I want to know at what strain along the line at right angles to a shortest lattice vector under uniaxial stress the band gap of GaTe (single layer) comes to 0.96 eV, within 0.02 eV, and I determine this from WC calculations run in PySCF. The geometries come from an earlier relaxation with PBE. Runs are available only at 0, +1.5, +3 and +6 %.

The first run, at 0 %, gives 1.31 eV. The first run was at the end of the setting range, and its value was too high. With only one direction left, I moved to +3 %, which gave 1.15 eV. From the last two runs, a linear estimate points to about +6.6 %, so I chose +6 % as the nearest available setting. It gives 0.95 eV. That is within tolerance, so I stopped there.